**Finding the strain along [110] under uniaxial stress that gives SrCaRu2O6 (I-42m) a chosen volume per atom**

The aim is to find the strain along [110] under uniaxial stress at which the volume per atom of SrCaRu2O6 (I-42m) reaches 11.46 Å³, within 0.01 Å³. Calculations with PBEsol in VASP answer this. Runs could be carried out at -2.25, -1.5, -0.75 and 0 % and at no other setting.

The initial setting is 0 %. It gives 11.59 Å³. The last result was too high. The correction follows from the fact that stretching a crystal usually gives it more volume. The next run was made at -1.5 %. This gave 11.50 Å³. A straight line through the last two runs reaches the target at about -2.17 %. The nearest available setting is -2.25 %, which gives 11.45 Å³. This value is within the tolerance. The search ends after three runs.